We want the biaxial strain in the (100) plane at which ZnAlGaO4 (Imma) has a minimum direct gap of 3.15 eV, to within 0.04 eV. To find it we run r2SCAN in VASP 6.6.1 at several settings. The setup allows runs at 0, +1.5, +3 and +4.5 % and at nothing in between.

We start at 0 % and get 3.95 eV. The first run sat at one end of the available range and came out too high, so only settings on one side remain. The next run uses +1.5 % and gives 3.69 eV.

A linear estimate from the last two runs points to about +4.6 %. We run at the closest available setting, +4.5 %, and get 3.14 eV. This is within the tolerance, and the search is complete after three runs.